Screening crystals of space group P3m1 that contain selenium by band gap

The question is which of 15 crystals of space group P3m1 that contain selenium has a band gap of 2.7 eV, within 0.1 eV. The band gap is calculated with LAK in VASP, one candidate at a time. The structures used here come from an earlier relaxation with PBEsol. Each candidate has a known mean atomic mass. These values are listed here.

| candidate | mean atomic mass (u) |
|---|---|
| Hg2SeS | 128 |
| Mg3Hg5SeS7 | 86 |
| HgPb5TeSe5 | 147 |
| MgCd5SeS5 | 69 |
| ZrHfGeSe6 | 91 |
| Hg4TeSe2S | 140 |
| ZrHfVSe6 | 88 |
| ZnCd5SeS5 | 72 |
| Hg6Te5Se | 160 |
| MgZnSe2 | 62 |
| ZnHgSe2 | 106 |
| MgZn5Te3Se3 | 81 |
| InAuSe2 | 117 |
| Mg3Zn5SeS7 | 44 |
| HgPbSeS | 130 |

For crystals of space group P3m1 that contain selenium, earlier data link mean atomic mass and band gap in opposite directions. A higher mean atomic mass mostly comes with a smaller band gap. The search follows this link.

1. The first candidate is ZnCd5SeS5. Its band gap comes out as 1.7 eV.
2. The last result is too low. A lower mean atomic mass should help, so Mg3Zn5SeS7 (44 u) is calculated. It gives 2.8 eV.

This crystal is the one that was searched for.